Problem: determine the strain along [100] under uniaxial stress that gives ReMo3S8 (Pmm2) a volume per atom of 17.03 Å³ ± 0.03 Å³. Method: PBE+D3(BJ), as run in GPAW. For this question, the available settings are -3, -1.5, 0, +1.5 and +3 % only.

A first calculation at 0 % gives 17.12 Å³. The current value is too high, and stretching a crystal usually gives it more volume. Accordingly, −1.5 % is chosen next. It gives 16.98 Å³. Neither −1.5 % nor 0 % gives a result within the tolerance, although these neighbouring settings bracket the target of 17.03 Å³. Of the two, −1.5 % is closer, with 16.98 Å³. Interpolating linearly between them gives about −1.0 % for the target.